At which strain along [001] under uniaxial stress does the density of HfO2 (P4_2/nmc) come to 10.280 g/cm³, within 0.010 g/cm³? Calculations with PBE in GPAW 26.7.0 answer this. Calculations can be carried out for -1, 0, +1 and +2 % only, and at no other setting.

Starting at +1 %, the calculation gives 10.197 g/cm³.

Stretching a crystal usually lowers its density. With the value too low, this points to 0 % as the next setting. Result: 10.279 g/cm³. This is within tolerance of the target, and the search ends.